This search goes through 15 crystals that contain sulfur to find an elastic constant C13 of 94.95 GPa within 3.00 GPa. The calculations use PET-MAD-S 1.6 in UPET 0.3.1, one candidate at a time. Previous calculations give the volume per atom of all candidates. They are shown in the following table.

| candidate | volume per atom (Å³) |
|---|---|
| Sb2CS (R3m) | 20.5 |
| CdSn3S4 (R-3m) | 23.5 |
| InCuSeS (P3m1) | 23.0 |
| ZrTi7S8 (P-6m2) | 15.3 |
| ReWS6 (P4/mmm) | 25.0 |
| ZnPbS2 (P3m1) | 26.3 |
| Zn6TeSe3S2 (P3m1) | 22.6 |
| MgAg2GeS4 (I-4) | 22.4 |
| MgS (wurtzite) | 22.7 |
| Hf2SN2 (P6_3/mmc) | 14.2 |
| MgZn2Cd3S6 (P3m1) | 22.9 |
| ScZn2S3F (P-6m2) | 15.6 |
| AlInS3 (R3c) | 19.5 |
| Y2Nb2SeSN4 (P-6m2) | 15.3 |
| NbSF2 (P4/mmm) | 19.5 |

Earlier results for crystals that contain sulfur show that those with a larger volume per atom mostly have a lower elastic constant C13. This guides the choice among the candidates.

1. The first calculation, for CdSn3S4, gives 48.64 GPa.
2. Too low a result calls for a smaller volume per atom. The candidate ScZn2S3F, at 15.6 Å³, gives 58.30 GPa.
3. The result is below the target. A smaller volume per atom is chosen next: Hf2SN2, with 14.2 Å³, which gives 93.35 GPa.

This crystal is the one that was sought. Its value matches the target of 94.95 GPa within the tolerance.